The task is to find the share of Se replaced by P that brings the maximum gap near the Fermi level of MgZnSe2 (R3m) to 1.00 eV, within 0.03 eV, using PBEsol in Quantum ESPRESSO. Our options for the calculation are 0, 7.14, 12.5 and 25 %. Any answer has to be one of these.

We start at 7.14 % and get 1.34 eV.

The result is too high. To find out which way to go, we need a second point, taken at 25 %, and it comes out at 1.01 eV.

That is within the tolerance, so we stop.